We want the strain along [100] under uniaxial stress that brings the volume per atom of Sr2TiO4 (I4/mmm) to 13.742 Å³, to within 0.010 Å³. Calculations with r2SCAN in VASP 6.6.1 are used to find it. The workflow can run calculations only at -1, 0, +1 and +2 %.

Our first setting is 0 %. The result is 13.663 Å³.

The current value is too low. Since stretching a crystal usually gives it more volume, the next setting has to lie on the side that corrects this, which is +1 %. It gives 13.740 Å³.

Since this is close enough to 13.742 Å³, within the tolerance, no further runs are needed. The search took two runs in total.